For Y (fcc), what thickness of a film with (001) faces gives a density of states near the Fermi level of 2.022 states/eV per atom within 0.030 states/eV per atom? Calculations with LDA, done in CP2K 2026.2, will tell us. Keep in mind that a different method, r2SCAN, was used to relax the crystal structures before these calculations were done. Only a fixed set of settings is available for the runs, namely 5, 10, 14.9 and 19.9 Å.

At 19.9 Å, the starting point, the calculation yields 1.921 states/eV per atom. We started at the edge of the range of settings. That result was too low, which left only the settings on one side as candidates. Of these, 14.9 Å came next, with a result of 2.008 states/eV per atom. That is close enough to the target of 2.022 states/eV per atom, and no further runs were needed. In total the search took two runs.